### Adjustment of biaxial strain in its plane to reach a target ionisation energy in ZrSn2S6 (single layer)

The search concerns ZrSn2S6 (single layer) and asks which biaxial strain in its plane brings its ionisation energy to 7.28 eV, within 0.01 eV. The answer is obtained from HSE06@PBE calculations in GPAW. All calculations used structures that had previously been relaxed with PBE. Calculations are available only at -1, -0.5, 0, +0.5 and +1 %.

At +1 %, the starting point, the calculation gives 7.31 eV.
A value that is too high at the very edge of the range leaves only one direction open. Accordingly, +0.5 % is tried next, with a result of 7.28 eV.
This is within the tolerance of the target, and the search ends here.